This entry seeks, among 10 crystals that contain carbon, one with an effective hole mass of 2.27 mₑ, within 0.10 mₑ. The effective hole mass is calculated for one candidate at a time with HSE06+D3 in VASP.

Earlier calculations give the band gap of each candidate, as listed below.

| candidate | band gap (eV) |
|---|---|
| Te2C (P4_2/mnm) | 1.7 |
| MgH6C2 (P2_1/c) | 4.9 |
| H4C8N (P-1) | 2.2 |
| H4CSN2 (P-42_1m) | 4.9 |
| H4SeC7 (Pbca) | 3.4 |
| H3C4S2NO (P-1) | 2.0 |
| CO2 (Pnma) | 8.4 |
| TeH27C17 (P-1) | 2.7 |
| Te2C (Pnma) | 1.6 |
| CS2 (Pbcn) | 4.1 |

Among crystals that contain carbon, a larger band gap has mostly gone with a larger effective hole mass in earlier results, and the search uses this to choose.

The first candidate is Te2C (P4_2/mnm), with an effective hole mass of 0.66 mₑ. With the result too low, H4CSN2 is chosen for its larger band gap of 4.9 eV. It returns 2.29 mₑ. This crystal matches the target of 2.27 mₑ and is the one that was looked for. The search ends after two runs.